## Finding the biaxial strain in the (0001) plane at which ZnS (P6_3mc) reaches a target density

The question addressed is which biaxial strain in the (0001) plane gives ZnS (P6_3mc) a density of 3.96 g/cm³ to within 0.01 g/cm³. The answer comes from a series of PBE calculations in VASP. The available settings are -1.6, -0.8, 0, +0.8 and +1.6 %, and runs at any other setting are not possible.

A first calculation at 0 % yields 4.01 g/cm³. The latest result is too high. The next setting is taken from the side indicated by the fact that stretching a crystal usually lowers its density, so the search proceeds to +0.8 %, where the value is 3.96 g/cm³. With this, the target of 3.96 g/cm³ is met within the tolerance, and no further runs are needed.